Which of 11 crystals that contain arsenic has an effective electron mass of 0.46 mₑ, within 0.03 mₑ? The effective electron mass is calculated with PBEsol in VASP 6.6.1 for one candidate at a time. All structures had first been relaxed with PBE.

Values of the minimum direct gap for all candidates are available from earlier calculations and appear below.

| candidate | structure | minimum direct gap (eV) |
|---|---|---|
| AlGa2As2P | P3m1 | 0.72 |
| Al3Ga2As5 | R3m | 0.80 |
| Na2TaAsO6 | R-3 | 2.44 |
| Tl3AsSe2S | Cm | 0.87 |
| Zn3As2O8 | C2/c | 2.21 |
| Na3AsSe4 | P-42_1c | 0.47 |
| Li2TaAsO6 | R3 | 3.12 |
| Na3AsS4 | P-42_1c | 1.43 |
| AlGa4As5 | I-4m2 | 0.39 |
| Zr2As3PS12 | Pm | 1.10 |
| Zr2Fe2AsI | R3m | 0.54 |

For crystals that contain arsenic, earlier results indicate that the effective electron mass is mostly larger where the minimum direct gap is larger. The search uses this as a guide. For AlGa4As5, the first candidate, the result is 0.03 mₑ. Next, because the value is too low, comes Zn3As2O8, whose minimum direct gap of 2.21 eV is larger. Its result is 0.35 mₑ. By a linear estimate from the last two results, the target corresponds to a minimum direct gap of about 2.84 eV. The closest remaining candidate, Li2TaAsO6 at 3.12 eV, gives 0.72 mₑ. Linear estimation from the last two results suggests a minimum direct gap of about 2.48 eV. Nearest among those left is Na2TaAsO6, with 2.44 eV, which gives 0.44 mₑ. Since this is within the tolerance of the target value, this crystal is the one that was looked for, found after four runs.